Finding the pressure that gives Y2CdSe4 (P3m1) a set lattice parameter a

For Y2CdSe4 (P3m1), we search for the pressure that brings the lattice parameter a to 4.6102 Å. A result within 0.0030 Å counts as a match. The method is PBEsol, and the program is VASP. Only the following settings are possible for the runs: 0, 0.5, 1 and 1.5 GPa.

The first run is at 1 GPa. It gives 4.6294 Å.

The value so far is too high. We know that pressure usually shortens the lattice parameters. So the next run used 1.5 GPa. It gave 4.6109 Å. This is within the tolerance of the target, so the search ends.